**Searching among crystals that contain aluminium for a crystal with a chosen formation energy**

This workflow searches 14 crystals that contain aluminium for one whose formation energy equals -0.63 eV/atom to within 0.10 eV/atom, calculating candidates one after another with PBEsol in ABINIT.

The following table gives the mean nearest-neighbour distance of the candidates, taken from calculations made earlier.

```
candidate	structure	mean nearest-neighbour distance (Å)
AlBN2	Pmc2_1	1.6569
Nb6AlSb	Pm-3	2.6363
Sr2AlSbO6	Fm-3m	2.0817
Al2CuAg	Heusler	2.6655
Y2Al3N5	Immm	2.1266
Ti3AlC	Pm-3m	2.2422
NbAlSiC	P-3m1	2.2774
BaHfAl2O6	P4/mmm	1.9897
Al5CuWMo	P4/mmm	2.6538
Al5AsP4	Imm2	2.3778
Li2TiAl	Heusler	2.6591
AlGa	Cmmm	2.7841
Y2VAlO7	Cm	1.8214
Al2Ga2Sb3As	P3m1	2.5762
```

In earlier results for crystals that contain aluminium, crystals whose mean nearest-neighbour distance is larger mostly have a formation energy that is higher, which serves as a guide for the selection.

1. The search starts with AlBN2, and the calculation gives -1.20 eV/atom.
2. This is too low, so the next candidate should have a larger mean nearest-neighbour distance. The choice is Y2VAlO7, whose mean nearest-neighbour distance is 1.8214 Å, and it gives -3.17 eV/atom.
3. Against the rule of thumb, the result for Y2VAlO7 lies further from the target than before, so the mean nearest-neighbour distance does not account for everything. The search proceeds. With the last result too low, Al2Ga2Sb3As is chosen next for its larger mean nearest-neighbour distance of 2.5762 Å. Its calculation gives -0.15 eV/atom.
4. From the last two points, a linear estimate suggests a mean nearest-neighbour distance of roughly 2.4562 Å. The candidate nearest to this is Al5AsP4, with 2.3778 Å, and its result is -0.55 eV/atom.

The result matches the target of -0.63 eV/atom within the tolerance, so the search stops with this crystal.